Using PBEsol in GPAW, we calculate the Fermi velocity of 15 crystals of two elements one by one until we find a Fermi velocity of 5.18 ×10⁵ m/s within 0.30 ×10⁵ m/s.

Previous calculations have already given the mean nearest-neighbour distance of all candidates, summarised below.

| candidate | mean nearest-neighbour distance (Å) |
|---|---|
| Co3Cu (P-6m2) | 2.4341 |
| ZrIr3 (Cu3Au type) | 2.7783 |
| CdHg3 (I4/mmm) | 3.1491 |
| ScTe (rock salt) | 2.8976 |
| TiAl2 (fluorite) | 2.6637 |
| TiCo (R-3m) | 2.4855 |
| Al2Mo (I4/mmm) | 2.6723 |
| PtTe (NiAs type) | 2.7870 |
| NbW3 (Cu3Au type) | 2.8556 |
| CoRu (P4/nmm) | 2.4978 |
| TiTa2 (P-3m1) | 2.7969 |
| Ge2Sn (P6/mmm) | 2.8921 |
| ScAu2 (I4/mmm) | 2.8543 |
| VS (WC type) | 2.3607 |
| CoP (NiAs type) | 2.2727 |

Among crystals of two elements, a larger mean nearest-neighbour distance has so far mostly gone with a higher Fermi velocity. This guides the choice of the next candidate. Our first candidate, CoRu, gives 3.71 ×10⁵ m/s. As the value falls short of the target, the next candidate is chosen with a larger mean nearest-neighbour distance. This is TiAl2 (2.6637 Å), which yields 4.34 ×10⁵ m/s. The linear estimate through the last two points is a mean nearest-neighbour distance of about 2.8849 Å. We calculate Ge2Sn, whose mean nearest-neighbour distance of 2.8921 Å is closest, and get 13.01 ×10⁵ m/s. A straight line through the last two results puts the target at a mean nearest-neighbour distance of about 2.6858 Å. Of the crystals left, Al2Mo comes nearest (2.6723 Å), and it gives 3.03 ×10⁵ m/s. From the last two results, a linear estimate gives a mean nearest-neighbour distance of about 2.7197 Å. Among the crystals not yet calculated, ZrIr3 is closest with 2.7783 Å. Its result is 5.24 ×10⁵ m/s. The search ends here, since this is the crystal we wanted.